We want to find the share of S replaced by Se at which the density of CdS (zinc blende) comes to 5.2 g/cm³, to within 0.1 g/cm³, using PET-OMat-S+D3(BJ) calculations in UPET 0.3.1. The setup allows runs at 0, 25, 50, 75 and 100 % only, and nothing in between.

The search begins at 0 %, with a result of 4.8 g/cm³.

The first run already used the setting at the end of the range, and its value came out too low. Only settings on one side remain, so the next run used 25 %, which gave 5.0 g/cm³.

The last two runs define a straight line that crosses the target at about 50 %. At 50 %, the closest setting we can use, the result is 5.2 g/cm³.

This is within the tolerance. The search ends at 50 %, with 5.2 g/cm³, after three runs in total.